To find a maximum zone-centre phonon frequency without LO shift of 582 cm⁻¹, within 20 cm⁻¹, among 12 crystals that contain tungsten, we evaluate the candidates one at a time with optB88-vdW in CP2K.

We already know the mean atomic mass of every candidate and list it below.

| candidate | mean atomic mass (u) |
|---|---|
| W2MoSi6 (C222) | 70.24 |
| W3Te5S (Cm) | 135.73 |
| WMo2 (CdI2 type) | 125.25 |
| WSnS4 (P-6m2) | 71.80 |
| WSn3Te8 (P-6m2) | 130.06 |
| WMo (CsCl type) | 139.90 |
| HfWSe4 (Cm) | 113.04 |
| WO3 (P4/nmm) | 57.96 |
| ZrWTe2S2 (P-6m2) | 99.06 |
| WMoSe4 (P-6m2) | 99.28 |
| W2TeSe3 (P3m1) | 122.03 |
| WTe2 (P6_3/mmc) | 146.35 |

The search draws on a trend among crystals that contain tungsten: in earlier results, those with a higher mean atomic mass mostly show a lower maximum zone-centre phonon frequency without LO shift.

1. First in line is WMo2, with a calculated maximum zone-centre phonon frequency without LO shift of 231 cm⁻¹.
2. That is too low, so the next candidate has a lower mean atomic mass: WSnS4, at 71.80 u. It gives 399 cm⁻¹.
3. The result falls short of the target. We turn to a crystal with a lower mean atomic mass, WO3 with 57.96 u, and obtain 1001 cm⁻¹.
4. The linear estimate from the two latest results points to a mean atomic mass near 67.59 u. The closest remaining candidate is W2MoSi6, at 70.24 u, which yields 403 cm⁻¹.

After four runs, the search ends without a match. The results so far and the guiding rule place the wanted crystal at a mean atomic mass between 57.96 u and 70.24 u, yet none of the untried candidates falls in that range. The closest result belongs to W2MoSi6, at 403 cm⁻¹.